Our task is to locate the pressure that brings the volume per atom of SiGe3O8 (Immm) to 9.09 Å³, within 0.01 Å³, by means of PET-OMat-S calculations in UPET. The search is restricted to the settings at which runs can be performed, namely 0, 1.5, 3, 4.5 and 6 GPa.

The first run, at 0 GPa, gives 9.32 Å³.
As the value found so far is too high and pressure lowers the volume per atom, the search continues with 3 GPa. The result at this setting is 9.19 Å³.
Drawing a straight line through the two most recent points, we expect the target at roughly 5.3 GPa. The closest setting we can use is 6 GPa. It gives 9.07 Å³.
The results at 3 GPa and 6 GPa lie on either side of the target, so we choose 4.5 GPa, which lies between them. This gives 9.13 Å³.
The settings 4.5 GPa and 6 GPa are neighbours, and their results bracket the target of 9.09 Å³. Neither result, however, lies within the tolerance. The closer of the two is 6 GPa, with 9.07 Å³. A straight line between the two results reaches the target at about 5.5 GPa.

All of the runs described so far are summarised below in the order of their execution.

| pressure (GPa) | volume per atom (Å³) |
|---|---|
| 0 | 9.32 |
| 3 | 9.19 |
| 6 | 9.07 |
| 4.5 | 9.13 |